Which of 10 crystals that contain chromium has a maximum atomic spin moment of 2.95 μB, within 0.09 μB? To answer this, the maximum atomic spin moment was calculated for one candidate at a time with LDA in CP2K 2026.2. Each candidate's volume per atom has been obtained in earlier calculations. The values are summarised in the following table.

\begin{tabular}{lr}
\hline
candidate & volume per atom (Å³) \\
\hline
CrGaS2Br2 (Pmm2) & 21.58 \\
Cr2SeI2O (Pmm2) & 22.49 \\
Cr2AsIBr2 (Pmm2) & 23.71 \\
Cr2S3 (R-3) & 15.10 \\
CrHSe2 (Cmcm) & 17.66 \\
ZrCr2MoN4 (P3m1) & 9.16 \\
CrN (rock salt) & 8.09 \\
Cr2PIBr2 (Pmm2) & 23.16 \\
CrSiTe3 (R-3) & 26.27 \\
CrNiO4 (Cmcm) & 10.52 \\
\hline
\end{tabular}

In earlier results for crystals that contain chromium, a larger volume per atom usually came with a larger maximum atomic spin moment. Candidates were selected with this in mind. To begin, CrN is taken, giving a maximum atomic spin moment of 1.89 μB. Since the value is below the target, the next choice is Cr2S3, whose volume per atom is larger at 15.10 Å³. The result is 2.60 μB. The linear estimate based on the last two results is a volume per atom of about 18.56 Å³. Of the candidates not yet calculated, CrHSe2 (17.66 Å³) lies nearest and yields 3.24 μB. At the end of the search, no candidate matched. The results so far, combined with the rule that guided the selection, narrow the expected volume per atom to values between 15.10 Å³ and 17.66 Å³. No candidate left untried falls within these bounds. The closest result, 3.24 μB, was obtained for CrHSe2 over three runs in total.